Searching crystals of space group Cmmm for a set Fermi velocity

The task was to find, among 12 crystals of space group Cmmm, one whose Fermi velocity was 3.37 ×10⁵ m/s within 0.10 ×10⁵ m/s. Candidates were calculated one at a time with r2SCAN in VASP 6.6.1. Structural relaxation had been done separately, with PBE. The table gives the mean atomic mass of each candidate, known in advance.

| candidate | mean atomic mass (u) |
|---|---|
| TaMo3 | 117 |
| Ta2AlGa | 115 |
| AgW | 146 |
| InAu | 156 |
| HfTiSi2 | 71 |
| Ti2AlGa | 48 |
| HfW | 181 |
| HfTaSi2 | 104 |
| NiCu2Pt | 95 |
| AgMo3 | 99 |
| Sc2AlGa | 47 |
| FeCo2Ni | 58 |

Among crystals of space group Cmmm, earlier results had shown that the Fermi velocity was mostly higher where the mean atomic mass was higher. We used this to pick candidates.

For the first candidate, AgMo3, the Fermi velocity came out as 5.90 ×10⁵ m/s.

Too high: the next choice was Sc2AlGa, whose mean atomic mass was lower at 47 u. The result was 3.37 ×10⁵ m/s.

With this result the crystal was identified, and the search was complete.